We search 13 crystals that contain zinc for an elastic constant C11 of 134.9 GPa, within 8.0 GPa. Each candidate is calculated in turn with MACE-MPA-0 in MACE. Earlier calculations provide the formation energy for all candidates. They are listed here.

```
candidate,structure,formation energy (eV/atom)
HfZnO3,R-3c,-2.801
Mg3Zn2CdSe6,P31m,-0.974
Zn4HgS5,I-4m2,-0.670
Zn3TeSeS,P3m1,-0.629
EuZn2AsP,P3m1,-0.717
BaLaZn2Ge2,P-6m2,-0.603
ZnAl4CdO8,F-43m,-2.665
Zn3HgTe2S2,P3m1,-0.440
ZnPbS2,R-3m,-0.457
CaZnO2,P-6m2,-2.170
MnZnSe2,P-6m2,-0.453
Mg2Zn3CdTe6,P3m1,-0.618
HfZnO3,R-3,-2.757
```

For crystals that contain zinc, a higher formation energy mostly goes with a lower elastic constant C11. The choice of candidate follows this.

HfZnO3 (R-3) is calculated first. The elastic constant C11 is 268.1 GPa.

To bring the value down, a crystal with a higher formation energy is chosen. This is Mg3Zn2CdSe6 (−0.974 eV/atom), which gives 74.8 GPa.

This is too low. A crystal with a lower formation energy is next: CaZnO2, with −2.170 eV/atom. It gives 136.4 GPa.

This is the crystal sought. The search ends after three runs.